### Finding the biaxial strain in the (0001) plane that gives CuPtSn2 (P-3m1) its target volume per atom

For CuPtSn2 (P-3m1), we are looking for the biaxial strain in the (0001) plane that gives a volume per atom of 19.34 Å³ within 0.03 Å³. Each run is a WC calculation in SIESTA. For now, the set of settings we can run is limited to -1, 0, +1 and +2 %.

The first run, at 0 %, gives 19.57 Å³. So far the result is too high. Since stretching a crystal usually gives it more volume, we moved to -1 % next, and that gave 19.35 Å³. At -1 % we get 19.35 Å³, close enough to 19.34 Å³, and the search ends after two runs.